I wanted to find the biaxial strain in the (100) plane at which FeCoB (Fmmm) has a density of 8.02 g/cm³ (tolerance 0.01 g/cm³), so I ran VASP with PBEsol at several settings. Of all the settings, only -0.8, 0, +0.8 and +1.6 % are open to me for runs.

At 0 %, the first result was 8.16 g/cm³.

The value so far was too high. Since stretching a crystal usually lowers its density, I knew which side to go to, and the next run at +1.6 % gave 8.02 g/cm³. This is close enough to 8.02 g/cm³, and the search ended with that run.